The task is to find a band gap of 0.499 eV, within 0.060 eV, among 9 films with (001) faces that contain sulfur. Candidates are calculated one at a time using LDA in CP2K. Below is the mean nearest-neighbour distance of each candidate, as obtained in earlier calculations.

```
candidate        crystal structure                    film  mean nearest-neighbour distance (Å)
Ti2SO3(001)                      –   9 Å, S at the surface                                 1.89
SnSO(001)                    P2_13                   8.6 Å                                 2.11
PbS(001)                 rock salt                  14.6 Å                                 2.78
CdBiS2Cl(001)                 Pnma                   6.3 Å                                 2.59
SnPb2S3(001)                  Immm                  12.4 Å                                 2.69
Ti3SO5(001)                      –  14 Å, S at the surface                                 1.86
KSClO3(001)                      –   7 Å, S at the surface                                 1.75
CuS2(001)                     Pa-3                   5.7 Å                                 2.14
Zr3Si3S4O8(001)                  –   8 Å, S at the surface                                 1.83
```

In earlier results for films with (001) faces that contain sulfur, the mean nearest-neighbour distance and the band gap mostly moved in opposite directions, with a larger mean nearest-neighbour distance matching a smaller band gap. This informs which candidate comes next. The first candidate is CdBiS2Cl(001), and its band gap comes out as 0.984 eV. To bring the value down, the next candidate has a larger mean nearest-neighbour distance. This is PbS(001) at 2.78 Å, giving 0.508 eV. This crystal falls within the tolerance and is therefore the match. The search took two runs.